Using CP2K with PBEsol, I determine at which biaxial strain in the (100) plane the density of Mg2ZnHgO4 (P4/mmm) is 6.82 g/cm³, to within 0.01 g/cm³. The protocol allows runs at 0, +0.5, +1 and +1.5 % and at no other settings.

Run 1 is at 0 %. It gives 6.91 g/cm³. The result so far is too high. Since stretching a crystal usually lowers its density, I move to +1 %, which gives 6.85 g/cm³. From a straight line through the last two results, I expect the target near +1.50 %. At +1.5 %, the nearest setting I can use, the result is 6.82 g/cm³. This is close enough to 6.82 g/cm³, so no further run is needed.